We are looking for a crystal with a minimum direct gap of 0.9 eV, give or take 0.1 eV, among 13 crystals that contain nitrogen. Each candidate is calculated in turn with rSCAN, using GPAW. Before these calculations, all structures were relaxed with PBEsol.

Below, for each candidate, is its mean atomic mass, which is known beforehand.

```
candidate,mean atomic mass (u)
Si5CN8 (F-43m),19
Y2AlInN4 (P3m1),47
AlGa3In2N6 (P3m1),46
GaIn3N4 (P-43m),59
LuAlN2 (P4/mmm),57
YAlN2 (C2),36
InAlN2 (R3m),42
YGa3N4 (P3m1),44
Si3N4 (I-43d),20
AlGaInN3 (P3m1),42
YAl4BN6 (P3m1),24
ScGaN2 (R3m),36
Al2InN3 (P3m1),35
```

The choice is steered by earlier results for crystals that contain nitrogen, in which mean atomic mass and minimum direct gap mostly move in opposite directions, a higher mean atomic mass going with a smaller minimum direct gap. The calculation for InAlN2, the first candidate, gives 1.2 eV. Above target, hence a candidate with a higher mean atomic mass: YGa3N4, with 44 u, giving 2.1 eV. YGa3N4 does not follow the rule of thumb: its result is further from the target. Mean atomic mass alone is not enough to guide the choice, and we go on. As the result is above the target, the next candidate should have a higher mean atomic mass. LuAlN2, at 57 u, comes out at 0.9 eV. This crystal is the one sought, and the search ends.